**Selecting among films with (11-20) faces by electron affinity**

Among 10 films with (11-20) faces, the task is to find one with an electron affinity of 2.5 eV, within 0.1 eV. The electron affinity is calculated with PBE in VASP, one candidate at a time. The following table gives the band gap of the candidates, based on earlier calculations.

```
candidate	crystal structure	film	band gap (eV)
GaIn4Sb5(11-20)	R3m	9.3 Å	0.71
Cd4Te3Se(11-20)	R3m	6.9 Å	1.41
ScGaN2(11-20)	P3m1	6.8 Å	1.92
GeSnTeS(11-20)	R3m	4.2 Å	1.06
Pb5SeS4(11-20)	R-3m	4.3 Å	1.74
MgTe(11-20)	wurtzite	11.5 Å	2.60
HgSe(11-20)	wurtzite	6.6 Å	1.01
Y2O3(11-20)	P-3m1	9.2 Å	2.63
AlCuO2(11-20)	P6_3/mmc	7.2 Å	1.48
La2WO6(11-20)	R-3	9.6 Å	2.98
```

For films with (11-20) faces, earlier results indicate that the electron affinity is mostly smaller where the band gap is larger. The choice of candidates follows this trend.

The search begins with HgSe(11-20). Its electron affinity is 4.6 eV. The result is above the target. We therefore move to a crystal with a larger band gap, namely Y2O3(11-20) (2.63 eV), which gives 1.6 eV. From the last two results, a straight line reaches the target at a band gap of roughly 2.14 eV. The remaining candidate closest to this is ScGaN2(11-20), at 1.92 eV, and it gives 2.5 eV. This is the crystal the search was looking for.